**Finding the share of Br replaced by H that gives KBr (rock salt) a target volume per atom**

For KBr (rock salt), we look for the share of Br replaced by H giving a volume per atom of 35.6 Å³, accepting results within 0.7 Å³. The calculations use PBEsol in VASP. No intermediate settings are available, as runs are limited to 0, 25, 50, 75 and 100 %.

Starting at 100 % gives a value of 22.0 Å³. With the first run at the limit of the range giving too low a value, the remaining settings all lie on one side of it. Of these, 50 % is taken next. The result is 31.1 Å³.

The last two runs, joined by a straight line, point to about 25 %. Running at the nearest available setting, 25 %, gives 33.5 Å³. A straight line through the last two runs reaches the target at about 3 %. The nearest available setting is 0 %, which gives 35.2 Å³. As this falls within the tolerance, the search is complete after four runs.